The question: which of 10 crystals that contain caesium has an effective electron mass of 0.44 mₑ, within 0.01 mₑ? The effective electron mass is calculated with r2SCAN in GPAW, one candidate at a time. The band gap of every candidate is known from earlier calculations. Here they are.

```
candidate           structure  band gap (eV)
Cs3IBr2                 P-6m2           4.27
Cs2Sr2BrCl5            I4/mmm           5.42
Cs2AgSbBr6              Fm-3m           1.11
Cs2AlGaS4                  C2           3.80
CsPbI2Br               P4/mmm           1.69
Cs2SnI4BrCl              I4mm           0.76
Cs2NaAlF6               Fm-3m           8.04
CsMgF3       cubic perovskite           7.97
Cs3AgS               P6_3/mmc           1.88
CsLuC2O6                 C2/c           5.05
```

Among crystals that contain caesium, a larger band gap mostly goes with a larger effective electron mass. Earlier results show this. It guides which candidate to try next.

1. The first candidate is Cs2AlGaS4. Its effective electron mass comes out as 0.40 mₑ.
2. Below the target, so we move to a larger band gap. Cs3IBr2 (4.27 eV) yields 0.40 mₑ.
3. The last result is too low. So the next candidate has a larger band gap: Cs2Sr2BrCl5, at 5.42 eV. It gives 0.41 mₑ.
4. The result is too low. CsMgF3 has a larger band gap, namely 7.97 eV. It comes out at 0.44 mₑ.

That crystal meets the target of 0.44 mₑ. The search ends after four runs.